Using PBE in VASP 6.6.1, I searched 9 crystals that contain zirconium for a formation energy of -1.45 eV/atom, within 0.06 eV/atom, one calculation at a time.

Earlier calculations already give the volume per atom of each candidate, and I have collected them in the table below.

| candidate | structure | volume per atom (Å³) |
|---|---|---|
| ZrHfTiNi3Sn3 | Cm | 18.7 |
| ZrHfO4 | P2_12_12 | 12.6 |
| Zr4In5Ni2 | P2/m | 20.6 |
| ZrTiGe2 | Pmn2_1 | 17.6 |
| Zr4MoN5 | R-3m | 11.7 |
| ZrPdP2 | P4/nmm | 16.1 |
| ZrAgS2 | R3m | 19.6 |
| ZrCo3Si7 | R-3c | 13.1 |
| ZrSnPb2O6 | P4mm | 14.6 |

For crystals that contain zirconium, earlier results show a clear tendency: a larger volume per atom mostly comes with a higher formation energy. I let this guide the choice.

First up is ZrCo3Si7, with a formation energy of -0.49 eV/atom.

That is too high, so next comes a crystal with a smaller volume per atom: Zr4MoN5, with 11.7 Å³. It gives -1.43 eV/atom.

That meets the target of -1.45 eV/atom, so this crystal is the one.